Calculations in Quantum ESPRESSO 7.5 with PBEsol are used here. They should find the strain along [11-20] under uniaxial stress at which Y3AlO6 (R3) reaches a mean nearest-neighbour distance of 2.022 Å, within 0.001 Å. The choice of settings is fixed. Calculations can be done at -3.6, -2.4, -1.2 and 0 %, and at no other values.

We start at 0 %. The result is 2.032 Å. Our value is too high. Because stretching a crystal usually moves its atoms apart, the search moves toward −2.4 %. That run gives 2.021 Å. The result matches 2.022 Å within the tolerance. We stop here.